### Which of the crystals that contain bromine has the wanted density of states near the Fermi level

There are 11 crystals that contain bromine to choose from. We want one whose density of states near the Fermi level is 0.35 states/eV per atom, to within 0.03 states/eV per atom. The density of states near the Fermi level is calculated for each candidate in turn, with Quantum ESPRESSO 7.5 at the PBE level. The geometries come from an earlier relaxation with PBEsol. For all candidates, the mean atomic mass is known in advance:

```
candidate           mean atomic mass (u)
TlSbPBr (R3m)                     109.25
K2AgWBr6 (Fm-3m)                   84.93
Ni2BrN (P-4m2)                     52.82
Ni2BrN (P3m1)                      52.82
K2OsBr3Cl3 (Fmm2)                  68.28
Au2BrCl (Amm2)                    127.32
Li3WBr6 (Fm-3m)                    68.41
FeBiBr (Pmn2_1)                   114.91
Au4PBrO4 (C2/m)                    96.28
Y2PBrCl2 (Pmmm)                    59.93
Tl2OsBr3Cl3 (Fmm2)                105.01
```

Among crystals that contain bromine, a higher mean atomic mass mostly goes with a lower density of states near the Fermi level. This comes from earlier results. It helps us pick the next candidate.

First up is Li3WBr6, with a density of states near the Fermi level of 0.88 states/eV per atom. Too high. We move to a higher mean atomic mass and try TlSbPBr (109.25 u). The result is 0.12 states/eV per atom. The last two results suggest, by a straight line, a mean atomic mass of about 96.89 u. Among those left, Au4PBrO4 is nearest with 96.28 u. It yields 0.58 states/eV per atom. Drawing a straight line through the last two results gives a mean atomic mass of about 102.77 u. We pick Tl2OsBr3Cl3, whose mean atomic mass of 105.01 u is closest. It gives 0.49 states/eV per atom. Result: no match found. The search rule and the data so far put the mean atomic mass of the wanted crystal between 105.01 u and 109.25 u. Every remaining candidate falls outside that range. Closest result: Tl2OsBr3Cl3, 0.49 states/eV per atom.